Which biaxial strain in the (0001) plane gives Al2GaN3 (P3m1) a band gap of 2.563 eV, within 0.020 eV? Each run is a PBEsol calculation in PySCF. Geometry relaxation was done separately, with PBE. Calculations can be done at 0, +1, +2 and +3 % only.

Initial setting 0 % gives 2.716 eV. First run at an extreme setting: the value is too high. All remaining settings lie on one side of it. Next is +2 %, with a result of 2.556 eV. This meets the target within the tolerance, and no further runs are needed.